The target for BiSbSeO2 (Cmmm) is a volume per atom of 17.89 Å³, within 0.03 Å³. The setting to find is the biaxial strain in the (001) plane, and MACE-MPA-0 calculations in MACE are used for it. Only a fixed set of settings can be run here: -2.25, -1.5, -0.75 and 0 %.

A first run at 0 % comes out at 18.24 Å³.

So far the result is too high. We know that stretching a crystal usually gives it more volume. That points to -0.75 %, which gives 18.06 Å³.

Going by a straight line through the last two results, the target should be near -1.46 %. At -1.5 %, the nearest setting, we get 17.88 Å³.

That is within the tolerance, so the search stops here.